**The biaxial strain in its plane that gives MoO3 (single layer) a chosen electron affinity**

Here, PBE+SOC calculations in SIESTA locate the biaxial strain in its plane that gives MoO3 (single layer) an electron affinity of 6.430 eV to within 0.020 eV. Before these calculations, a relaxation with PBEsol fixed the crystal structures. Runs are possible at -1.5, -0.75, 0, +0.75 and +1.5 % only.

A first run at −1.5 % returns 6.752 eV. The first result, from a setting at the end of the range, lies above the target. The remaining settings all lie on one side, and the search picks −0.75 % from them. This run returns 6.660 eV. Continuing the same way, the search tries +0.75 %, which yields 6.489 eV. By a linear estimate from the last two runs, the target lies at about +1.27 %. At the nearest setting, +1.5 %, the result is 6.426 eV. The value falls within the tolerance of the target, which ends the search.